Identifying a crystal with a set effective electron mass among crystals of space group I-4

Among 11 crystals of space group I-4, we search for one with an effective electron mass of 0.06 mₑ within 0.01 mₑ. Candidates are computed one by one using HSE06 in VASP.

From earlier calculations, the minimum direct gap of every candidate is already known and is given in the following table.

```
candidate,minimum direct gap (eV)
AlAu2BSe4,1.33
Cu2HgSnSe4,0.43
Al4SeC2S,2.30
SiSnPb2P4,0.78
Ga4SeC2S,2.25
AlGaAu2S4,1.50
CdCuAgSiSe4,1.43
InCdAgSiSe4,1.72
In4SeC2S,1.31
BeAg2SnS4,2.18
Cu2ZnSnS4,1.48
```

For crystals of space group I-4, earlier results show that a larger minimum direct gap mostly goes with a larger effective electron mass. This trend guides the choice of the next candidate.

First in line is InCdAgSiSe4, with an effective electron mass of 0.40 mₑ.

A smaller minimum direct gap is needed, and Cu2HgSnSe4 (0.43 eV) is calculated next, returning 0.05 mₑ.

This crystal is the one sought, and the search ends after two runs.